## Finding the biaxial strain in the (0001) plane that gives WSeS (P6_3mc) a wanted minimum direct gap

For WSeS (P6_3mc), we look for the biaxial strain in the (0001) plane that brings the minimum direct gap to 1.910 eV, within 0.020 eV. Each setting is calculated with r2SCAN+D3(BJ), using VASP. The available settings are -1, 0, +1 and +2 %. Runs at other values are not possible.

Run 1 is at +1 %. It gives 1.639 eV. Too low. One run alone does not tell which way to move, so a second run follows at +2 %, giving 1.521 eV. Drawing a straight line through the last two points puts the target near -1.3 %. We run at -1 %, the closest setting, and get 1.908 eV. That is close enough to the target 1.910 eV, and the search ends after three runs.

The runs made so far are gathered in the following table, in order.

```
strain (%)  minimum direct gap (eV)
1                             1.639
2                             1.521
-1                            1.908
```